The question was which of these 11 crystals of space group P4/mmm that contain rhodium has a basal-plane Drude plasma energy of 7.58 eV, give or take 0.10 eV. I ran the candidates one by one with r2SCAN in the unnamed code. Earlier calculations give the Fermi velocity for each candidate:

```
candidate,mean Fermi velocity (×10⁵ m/s)
NbPtRh2,3.8
NbRhIr2,6.4
Rh2WMo,7.4
TaCo2Rh,3.6
NbAlRh2,6.0
NbCo2Rh,3.5
NbRh,6.4
AlCuRh2,2.9
NbNi2Rh,2.5
In2Rh,7.5
AgRh3,4.1
```

The choice follows a trend seen for crystals of space group P4/mmm that contain rhodium: where the Fermi velocity is higher, the basal-plane Drude plasma energy is mostly higher too.

I started with NbNi2Rh, which gave 2.95 eV.

Too low. Next was Rh2WMo, with a higher Fermi velocity of 7.4 ×10⁵ m/s. The result was 7.54 eV.

That matches 7.58 eV within the tolerance. This is the one. It took two runs.